# Picking one of the crystals of space group Cmmm by its shear modulus

Among 13 crystals of space group Cmmm, which one comes to a shear modulus of 95.99 GPa, within 2.00 GPa? To find out, PET-OMat-S calculations are run in UPET, one crystal at a time.

The table below collects the volume per atom for every candidate, as found in earlier calculations.

| candidate | volume per atom (Å³) |
|---|---|
| Mn6AlGa | 12.414 |
| Mn2InB2 | 10.572 |
| YAlIn2N4 | 12.264 |
| Cr5Ni | 11.478 |
| SnSiO4 | 10.218 |
| Ti2AlCo4Ag | 12.932 |
| SrAl3Ga | 21.913 |
| Co2NiPt | 12.273 |
| Hf3VO8 | 10.499 |
| NbV3O8 | 10.943 |
| SiTeO4 | 11.224 |
| FeSiGe | 13.487 |
| Co2IrSn3 | 18.219 |

In previous results for crystals of space group Cmmm, the shear modulus is mostly lower when the volume per atom is larger. That trend guides which candidate to try.

The first candidate is Mn6AlGa, with a shear modulus of 62.77 GPa. Too low, so a smaller volume per atom is wanted next. SnSiO4, with 10.218 Å³, gives 117.60 GPa. The linear estimate from the last two results is a volume per atom of about 11.084 Å³. The closest remaining candidate is SiTeO4 (11.224 Å³). It gives 88.32 GPa. A linear estimate through the last two points gives a volume per atom of about 10.960 Å³. The remaining crystal closest to that is NbV3O8, at 10.943 Å³. It comes out at 97.08 GPa. The result is within the tolerance. This is the crystal we were searching for.